## GeSn5N8 (Pm): choosing the share of Sn replaced by Hf to reach a target density

The question here is at which share of Sn replaced by Hf the density of GeSn5N8 (Pm) reaches 7.2 g/cm³, within 0.1 g/cm³. We answer it with PBE calculations in the unnamed plane-wave code. Keep in mind that calculations can be run only at 0, 20, 60, 80 and 100 %, so the answer has to be one of these settings.

Our starting point is 100 %, which gives 8.2 g/cm³. Because the first run already sat at the end of the range and came out too high, every remaining setting lies on one side of it. We therefore continued with 80 % and obtained 7.7 g/cm³.

Drawing a straight line through the last two results, we expect the target at about 60 %. The nearest setting we can use is 60 %, and it gives 7.2 g/cm³. This meets the target of 7.2 g/cm³ within the tolerance, so no further runs are needed.